**Screening of crystals of space group P3m1 for a target Fermi velocity**

Which of 13 crystals of space group P3m1 has a Fermi velocity of 2.5 ×10⁵ m/s within 0.3 ×10⁵ m/s? To answer this, candidates were calculated one after another using PBE as implemented in FLEUR. Structural relaxation had been carried out with PBEsol before the present calculations. The table below lists the candidates together with their mean atomic mass, which is known in advance.

\begin{tabular}{lr}
\hline
candidate & mean atomic mass (u) \\
\hline
TiWSi & 86.6 \\
NbWMo & 124.2 \\
PdPtBiSb & 158.1 \\
TaSiC2 & 58.3 \\
TaWC & 125.6 \\
GaAuPdSn & 123.0 \\
InAuSe2 & 117.4 \\
NiAgPdSn & 97.9 \\
NbVBC & 41.7 \\
AgAuPdSn & 132.5 \\
In2CuAg & 100.3 \\
VFeC & 39.6 \\
TiTaC & 80.3 \\
\hline
\end{tabular}

Among crystals of space group P3m1, a higher mean atomic mass has in earlier results mostly gone with a higher Fermi velocity. The selection of candidates was guided accordingly. The first candidate is In2CuAg, for which the Fermi velocity comes out at 9.2 ×10⁵ m/s. As the result exceeds the target, we turned to VFeC, whose mean atomic mass is lower (39.6 u). The calculated value is 2.2 ×10⁵ m/s. The search thus ends with this crystal, whose value agrees with the target of 2.5 ×10⁵ m/s within the tolerance.